This entry records a search among 8 crystals of three elements for one with a minimum direct gap of 0.75 eV, to within 0.02 eV. Candidates are calculated one after another using LDA in Quantum ESPRESSO. Structural relaxation was carried out separately, with rev-vdW-DF2, before the present calculations. As a guide, the mean atomic mass of each candidate is tabulated below.

| candidate | mean atomic mass (u) |
|---|---|
| GeSb2Te4 (R3m) | 118 |
| B8SbN7 (Fmm2) | 19 |
| BSbN2 (Amm2) | 40 |
| BaSn3O4 (Cm) | 70 |
| GeSnS2 (Pmc2_1) | 64 |
| WBr2O2 (Pmma) | 75 |
| ZnPtO2 (P4/nmm) | 73 |
| Y2Ge2O5 (P-3m1) | 45 |

For crystals of three elements, previous results indicate that the minimum direct gap is mostly smaller when the mean atomic mass is higher. This is used to order the candidates. Starting with GeSb2Te4, the result was 0.26 eV. Too low. Following the rule of thumb, WBr2O2 was chosen next for its lower mean atomic mass of 75 u, and it gave 0.64 eV. The straight line through the two latest results met the target at a mean atomic mass of about 63 u, and GeSnS2, at 64 u, was the nearest candidate left. It gave 1.20 eV. A linear estimate from the last two results placed the target at a mean atomic mass of about 73 u. The nearest candidate left was ZnPtO2 (73 u), which gave 0.78 eV. The search ends here without a match. On the results so far and the rule that guided the search, the wanted crystal should have a mean atomic mass between 73 u and 75 u, yet none of the untried candidates falls in that range. The closest result was that of ZnPtO2, at 0.78 eV.